# Finding a target band gap among crystals of three elements

Which of these 9 crystals of three elements has a band gap of 5.61 eV, to within 0.20 eV? We find out by calculating candidates one after another with mBJ in VASP. The crystal structures had been relaxed beforehand with LDA.

The table gives the mean atomic mass of each candidate, which is known in advance.

| candidate | structure | mean atomic mass (u) |
|---|---|---|
| HfSiO4 | Cmmm | 45.1 |
| Sr3P2O8 | R-3m | 34.8 |
| Hg2SnSe4 | I-4 | 119.4 |
| Si2SnO6 | C2 | 30.1 |
| Mg7ZnO8 | Cmmm | 22.7 |
| AlGaO3 | R3c | 28.9 |
| Si4SnC5 | R3m | 29.1 |
| AlInO3 | R3c | 38.0 |
| Cd4Se3S | Cm | 89.8 |

Among crystals of three elements, those with a higher mean atomic mass mostly have a smaller band gap, judging by earlier results. That shapes which candidate we try.

First up is Si4SnC5, with a band gap of 1.11 eV.

That is too low, so we move to a crystal with a lower mean atomic mass: Mg7ZnO8, at 22.7 u. It gives 5.49 eV.

So this is the one, and the search ends here.